**Finding the biaxial strain in the (11-20) plane that gives InFe2Rh3 (P-3m1) a set strain normal to the plane**

We want the biaxial strain in the (11-20) plane at which the strain normal to the plane of InFe2Rh3 (P-3m1) reaches 0.5 %, within 0.1 %. PBEsol calculations in VASP 6.6.1 answer this. Our data set gives results at -1, -0.5, +0.5 and +1 % only.

At +1 % the calculation gives -0.9 %. Here a crystal that is stretched in a plane usually gets thinner across it. Our result is too low, so -0.5 % is the sensible next step. It yields 0.5 %. That is close enough to 0.5 %, and we stop here after two runs.